### Dependence of the density of GaInAs2 (Amm2) on the share of As replaced by P

The question here is which share of As replaced by P gives GaInAs2 (Amm2) a density of 4.336 g/cm³, within 0.040 g/cm³. It is answered by a series of PBE calculations in the unnamed plane-wave code. Calculations are available only at the settings 0, 12.5, 62.5, 87.5 and 100 %.

At 62.5 %, the first calculation yields 4.712 g/cm³. A second point is needed, as the value is too high but one run cannot show which way to go. At 0 %, the result is 5.228 g/cm³. Since the previous step led away from the target, the next setting, 87.5 %, lies on the opposite side. The result is 4.474 g/cm³. Since the previous step was in the right direction but too short, the search goes further, to 100 %, where the result is 4.349 g/cm³. With 4.349 g/cm³ at 100 %, the target of 4.336 g/cm³ is reached, and the search is complete after four runs.